Here the question is which of 9 crystals that contain mercury has a band gap of 1.91 eV, within 0.07 eV. To answer it, I calculate the band gap with LDA in Quantum ESPRESSO, one crystal at a time. Before these calculations, I relaxed the crystal structures with r2SCAN+D3(BJ).

I do not need to calculate the mean atomic mass. It is known for all candidates and listed here.

| candidate | structure | mean atomic mass (u) |
|---|---|---|
| HgH4C3I2N | P-1 | 46 |
| HgH4C3NCl2 | P-1 | 30 |
| Hg2SO4 | P2/c | 71 |
| HgO | Pnma | 108 |
| HgI | I4/mmm | 164 |
| HgPbS2 | P3m1 | 118 |
| HgPbS2 | R3m | 118 |
| Hg2TeO3 | Pma2 | 96 |
| HgBr | I4/mmm | 140 |

Earlier results for crystals that contain mercury show that those with a higher mean atomic mass mostly have a smaller band gap. I use this to guide my choice.

For HgPbS2 (R3m), the first crystal I calculate, the result is 0.26 eV. Since the value is too low, I choose a crystal with a lower mean atomic mass, namely HgH4C3I2N at 46 u. Its result is 2.03 eV. Too high, so the next candidate should have a higher mean atomic mass. I pick Hg2SO4, with 71 u, which gives 1.89 eV. So this is the crystal the search was after, and I stop here.